# Searching crystals of space group P-6m2 that contain nickel for a target Fermi velocity

Search among 11 crystals of space group P-6m2 that contain nickel for a Fermi velocity of 2.179 ×10⁵ m/s within 0.090 ×10⁵ m/s, calculating one candidate at a time with PBE in FLEUR MaX-R8.1. Geometries come from an earlier relaxation with PBEsol. Each candidate with its known mean atomic mass:

| candidate | mean atomic mass (u) |
|---|---|
| Ni2SeS | 57.1 |
| Ni2SbAs | 78.5 |
| CoNi2Ru | 69.3 |
| FeCo2Ni | 58.1 |
| MnNi3 | 57.8 |
| CrNi3 | 57.0 |
| Fe2CoNi | 57.3 |
| CoNi2Pd | 70.7 |
| CoNi2Cu | 60.0 |
| FeNiIr2 | 124.7 |
| Ni2SbBr | 79.8 |

The choice is guided by earlier results for crystals of space group P-6m2 that contain nickel: where the mean atomic mass is higher, the Fermi velocity is mostly higher.

1. Beginning with FeNiIr2, the result is 3.219 ×10⁵ m/s.
2. The result is too high, so Ni2SbBr follows, its mean atomic mass lower at 79.8 u. Result 4.414 ×10⁵ m/s.
3. Contrary to the guide, Ni2SbBr is further off. Mean atomic mass alone does not set the result. Continuing. To bring the result down, CrNi3 was tried, having a lower mean atomic mass of 57.0 u. It gives 2.139 ×10⁵ m/s.

It is within tolerance, so this is the crystal sought.